**Which pressure gives Hf2Ti3SiCN3 (Imm2) the wanted lattice parameter c**

For Hf2Ti3SiCN3 (Imm2), the pressure is varied until the lattice parameter c reaches 17.925 Å, within 0.020 Å. Each value comes from PBE in CP2K. Only the settings 0, 1.5, 3, 4.5 and 6 GPa are available for runs.

At 0 GPa, the calculation gives 18.293 Å. Pressure usually shortens the lattice parameters. With the value so far too high, the search continues at 3 GPa, which yields 18.047 Å. A linear estimate from the last two points puts the target near 4.5 GPa. We run at 4.5 GPa, the closest setting, and get 17.927 Å. This is within the tolerance, so the search ends.

The following table gives every run from this page in the order it was made.

| pressure (GPa) | c (Å) |
|---|---|
| 0 | 18.293 |
| 3 | 18.047 |
| 4.5 | 17.927 |